# Density of crystals of space group R3m that contain selenium: search for a target value

To find which of 14 crystals of space group R3m that contain selenium has a density of 5.03 g/cm³ within 0.07 g/cm³, candidates are calculated singly with LDA in CP2K 2026.2.

For each candidate, the mean atomic mass is known in advance:

| candidate | mean atomic mass (u) |
|---|---|
| Sc2TeSe2 | 75 |
| Al2TeSe2 | 68 |
| MoSeS | 69 |
| Bi2Se3 | 131 |
| GaInTeSe | 98 |
| Sc4Sb3AsTe4Se8 | 88 |
| Mg6CdTe4Se3 | 72 |
| Sn4TeSeS6 | 73 |
| Sc4SbAs3Te4Se8 | 83 |
| Sb2TeSe2 | 106 |
| Sc2Sb2Te3Se3 | 95 |
| AlSbTeSe2 | 87 |
| AlTlSeS | 86 |
| MnCdTeSe | 93 |

For crystals of space group R3m that contain selenium, earlier results link the mean atomic mass to the density: where the mean atomic mass is higher, the density is mostly higher. The choice of candidates follows this.

First, Sc2TeSe2 is calculated: 5.18 g/cm³.

This is too high, so a crystal with a lower mean atomic mass is next: Mg6CdTe4Se3, at 72 u. It gives 3.98 g/cm³.

Since the value is below the target, Sn4TeSeS6 is chosen for its higher mean atomic mass of 73 u. Its result is 5.05 g/cm³.

This crystal satisfies the target, and no further candidates are needed.